## Screening crystals that contain zinc by density

The question is which of 10 crystals that contain zinc has a density of 6.636 g/cm³, within 0.080 g/cm³. The density is calculated with PBE in the unnamed plane-wave code, one candidate at a time.

The mean atomic mass of each candidate is already known and is listed below.

```json
[
  {"candidate": "ZnHg2S3 (C2)", "mean atomic mass (u)": 94},
  {"candidate": "Mg3ZnIn2 (P-62m)", "mean atomic mass (u)": 61},
  {"candidate": "Mg6ZnSe7 (R-3m)", "mean atomic mass (u)": 55},
  {"candidate": "ZnCd2Pt (Pmm2)", "mean atomic mass (u)": 121},
  {"candidate": "Zn2SiGeN4 (Pc)", "mean atomic mass (u)": 36},
  {"candidate": "ZnPbS2 (P3m1)", "mean atomic mass (u)": 84},
  {"candidate": "ZnSnAs2 (P-4m2)", "mean atomic mass (u)": 83},
  {"candidate": "ZnHg2TeS2 (Imm2)", "mean atomic mass (u)": 110},
  {"candidate": "Zn3Cd3Se5S (P3m1)", "mean atomic mass (u)": 80},
  {"candidate": "MnZnF4 (P4/mmm)", "mean atomic mass (u)": 33}
]
```

In earlier results for crystals that contain zinc, the density was mostly higher where the mean atomic mass was higher. I took this as the guide for the search. The search begins with ZnSnAs2, whose density is 5.284 g/cm³. That is too low, so the next candidate has a higher mean atomic mass: ZnHg2TeS2, at 110 u. It gives 6.625 g/cm³. This crystal is the one being sought, so the search ends after two runs.